This section follows a search for the pressure that gives ZnCdSeS (Pmm2) a maximum zone-centre phonon frequency without LO shift of 279.40 cm⁻¹, within 0.90 cm⁻¹, the maximum zone-centre phonon frequency without LO shift being calculated with PBEsol in VASP. The search is confined to the settings 0, 0.5, 1 and 1.5 GPa, since these are the only ones at which a run can be made.

The search opens with a run at 0 GPa, which gives 270.09 cm⁻¹.

Since the first run used a boundary setting and fell short of the target, there was no choice about the direction in which to proceed. The following run, with 0.5 GPa, gave 273.20 cm⁻¹.

Taking the last two results as lying on a straight line gives an estimate of about 1.50 GPa for the target. The closest setting available is 1.5 GPa, where the calculation gives 281.66 cm⁻¹.

A straight line through the last two runs reaches the target at about 1.23 GPa. The nearest available setting is 1 GPa, which gives 277.32 cm⁻¹.

Between 1 GPa and 1.5 GPa there is no further setting to try, and neither of them brings the result within the tolerance of the target. The closest approach is that of 1 GPa, which gives 277.32 cm⁻¹. If the result varied linearly between the two, it would reach 279.40 cm⁻¹ at about 1.24 GPa.